Finding the thickness of a film with (10-10) faces that gives LiGaS2 (P-3m1) the wanted band gap

For LiGaS2 (P-3m1), I look for the thickness of a film with (10-10) faces that brings the band gap to 1.41 eV, with a tolerance of 0.01 eV. Each run is a PBEsol calculation in GPAW. The settings at which I am able to carry out runs are 9.2, 12.2, 15.3 and 18.3 Å.

My first run is at 15.3 Å. The result is 1.35 eV. Since the result lies below the target and one run says nothing about the direction, I add a run at 9.2 Å, which gives 1.51 eV. Since the results at 9.2 Å and 15.3 Å fall on either side of the target, I go to 12.2 Å, between the two, and obtain 1.41 eV. With this I have reached 1.41 eV within the tolerance, after three runs in all.

The table below lists all the runs I have just described, in the order in which I made them.

| thickness (Å) | band gap (eV) |
|---|---|
| 15.3 | 1.35 |
| 9.2 | 1.51 |
| 12.2 | 1.41 |